This entry records the search for the thickness of a film with (0001) faces at which the surface energy of VSi2 (P6_422) reaches 2.320 J/m², within 0.004 J/m². Each run is a PBEsol calculation performed in GPAW. Calculations are available only at the following settings: 4.2, 6.3, 8.4 and 10.6 Å.

A first calculation at 10.6 Å returns 2.400 J/m². At the extreme setting used first, the value was too high. This leaves only the settings on one side to be tried. The run at 6.3 Å gives 2.383 J/m². The last step moved the value in the right direction but not far enough, so the next run is made further on, at 4.2 Å. It gives 2.318 J/m². This lies within the tolerance around the target of 2.320 J/m², and the search ends after three runs.